For Al3Pt2 (P-3m1), runs with PBEsol in VASP search for the pressure that brings the c-axis product of resistivity and mean free path to 26.79 ×10⁻¹⁶ Ω m², within 0.07 ×10⁻¹⁶ Ω m². Sampling is restricted to 0, 5, 10 and 20 GPa, with nothing in between.

The search begins at 0 GPa, with a result of 27.61 ×10⁻¹⁶ Ω m².

Starting from an extreme setting gave a value that was too high. That leaves settings on one side only, and 10 GPa comes next, with a result of 26.81 ×10⁻¹⁶ Ω m². The target of 26.79 ×10⁻¹⁶ Ω m² is met within the tolerance, and the search is complete after two runs.